Controlling the band gap of ZrSn2S6 (single layer) through the share of S replaced by Se

To locate the share of S replaced by Se giving a band gap of 0.811 eV (within 0.030 eV) for ZrSn2S6 (single layer), a series of PBE calculations was run in GPAW. The geometries used here were taken from earlier relaxations with r2SCAN. The grid of settings comprised 0, 16.7, 50, 83.3 and 100 % only.

The first run, at 0 %, gave 0.930 eV. The starting run was made at the end of the available range, and its value was too high. Only settings on one side were left, and 16.7 % was tried next. It gave 0.817 eV. The value was within the tolerance, and the search was complete after two runs.